Let's find, for Al5Co2PtRu2 (P4mm), the strain along [001] under uniaxial stress at which the density is 8.24 g/cm³, allowing 0.01 g/cm³ either way. The calculations are done with PBE in VASP 6.6.1. Here the choice is fixed in advance: a run is possible at -2.4, -1.2, 0, +1.2 and +2.4 % and at no other setting.

Our first run is at 0 %, and it returns 8.28 g/cm³.

With the value too high, and given that stretching a crystal usually lowers its density, the next setting to try is +1.2 %. It gives 8.24 g/cm³. So we are within the tolerance of the target and can stop here.